### A target volume per atom among crystals of space group P-3m1 that contain ruthenium

We look among 9 crystals of space group P-3m1 that contain ruthenium for one whose volume per atom is 13.998 Å³, to within 0.100 Å³. Each candidate is calculated separately with PBEsol in the unnamed plane-wave code. Known beforehand, the mean atomic mass of the candidates:

```
candidate   mean atomic mass (u)
Sr3Ti2RuO9                  40.2
Zr2RuN3                     54.3
RuMo                        98.5
NbAl2Ru3                    75.0
Al3Ni2Ru                    49.9
Al2CuRu3                    70.1
Co2RuSi6                    43.0
Al3NiRu2                    57.0
Ti2RuC2N                    39.1
```

Earlier results for crystals of space group P-3m1 that contain ruthenium show that those with a higher mean atomic mass mostly have a larger volume per atom. That guides the choice here.

Co2RuSi6 first. Its volume per atom is 13.218 Å³. Below target. Next is Zr2RuN3, with a higher mean atomic mass of 54.3 u. Result: 10.871 Å³. The rule of thumb fails for Zr2RuN3: its result moves away from the target. The mean atomic mass is not the whole story, and we keep going. Since that is too low, we pick a crystal with a higher mean atomic mass, namely NbAl2Ru3 at 75.0 u. It gives 13.977 Å³. That settles it. This crystal is the one looked for.